Which of these 9 films that contain iodine has a surface energy of 0.090 J/m², within 0.020 J/m²? I calculate the surface energy one candidate at a time, with PET-OMat-S in UPET.

Known mean nearest-neighbour distances of the candidates, from earlier calculations:

| candidate | crystal structure | film | mean nearest-neighbour distance (Å) |
|---|---|---|---|
| SrZrPI(11-20) | R3m | 6.1 Å | 2.77 |
| Li2ICl(11-20) | R-3m | 6.0 Å | 2.58 |
| Cs2SnI4Br2(101) | I4/mmm | 6.8 Å | 3.02 |
| KMgNiIO6(11-20) | P312 | 5.2 Å | 2.00 |
| KTlI2(110) | P4/mmm | 6.1 Å | 3.50 |
| FeBiI(100) | Pmn2_1 | 7.5 Å | 2.55 |
| CsBaI3(010) | Pnma | 10.5 Å | 3.48 |
| CsI(001) | rock salt | 7.8 Å | 3.86 |
| TlI(001) | rock salt | 14.2 Å | 3.40 |

For films that contain iodine, I know from earlier results that the surface energy is mostly lower when the mean nearest-neighbour distance is larger. I pick candidates accordingly. Starting with SrZrPI(11-20): 0.493 J/m². The result is above the target, so the next pick has a larger mean nearest-neighbour distance. That is KTlI2(110), with 3.50 Å, and it gives 0.076 J/m². That is the crystal sought. I needed two runs to find it.